The aim was a band gap of 3.32 eV for Cs2ZrI3Br3 (R3m), with a tolerance of 0.01 eV, reached by varying the biaxial strain in the (0001) plane. All runs were done in GPAW at the HSE06@PBE level. Before these calculations, all structures had been relaxed with r2SCAN. Runs were available for 0, +1, +2 and +3 %, and only for these.

The search began at 0 %, which gave 3.26 eV. Next came +2 %, which gave 3.35 eV. It was chosen because the first run, made at an extreme setting, had given a value that was too low, leaving settings on one side only. The straight line through the last two points crossed the target at about +1.3 %. At +1 %, the nearest setting, the result was 3.30 eV. The closest result was 3.30 eV, obtained with +1 %. No setting fell within the tolerance: the neighbouring settings +1 % and +2 % gave results on either side of 3.32 eV, and a straight line between them reached it at about +1.4 %.

The table below lists each run described above, in chronological order.

\begin{tabular}{lr}
\hline
strain (\%) & band gap (eV) \\
\hline
0 & 3.26 \\
2 & 3.35 \\
1 & 3.30 \\
\hline
\end{tabular}